This entry searches 13 arsenic-doped crystals for a substitution energy of 2.5 eV within 0.2 eV, calculating one candidate at a time by MACE-MPA-0 in MACE. From earlier calculations, the candidates have the changes in volume per atom shown here.

| candidate | crystal structure | defect | change in volume (%) |
|---|---|---|---|
| Sc2S3 | Fddd | As-doped, cell of 40 atoms | 0.81 |
| Ge7Sn | Cm | As-doped, cell of 32 atoms | -1.36 |
| Sn3PbTe4 | Cmmm | As-doped, cell of 32 atoms | -1.22 |
| Mg2ZnCdSe4 | I-42m | As-doped, cell of 32 atoms | 0.57 |
| Si11Ge | P3m1 | As-doped, cell of 48 atoms | -0.28 |
| Li3PO4 | Pmn2_1 | As-doped, cell of 32 atoms | 2.05 |
| Ta2O5 | Pbam | As-doped, cell of 28 atoms | 3.46 |
| VSi2 | P6_422 | As-doped, cell of 27 atoms | 0.68 |
| Sn2Pb2SeS3 | R3m | As-doped, cell of 32 atoms | 0.25 |
| Cd3Te2Se | P3m1 | As-doped, cell of 36 atoms | -0.23 |
| SiGe6 | R3m | As-doped, cell of 42 atoms | 0.19 |
| AlIn5N6 | P3m1 | As-doped, cell of 48 atoms | 2.57 |
| Ti2CN | I4_1/amd | As-doped, cell of 32 atoms | 4.49 |

The choice is guided by a trend seen earlier for arsenic-doped crystals. Where the change in volume per atom is larger, the substitution energy is mostly higher as well.

A first calculation, for As-doped Li3PO4, gives a substitution energy of 3.9 eV.

To bring the value down I take As-doped Sc2S3, whose change in volume per atom of 0.81 % is smaller. It yields 2.4 eV.

The search is complete after two runs, since this is the crystal sought.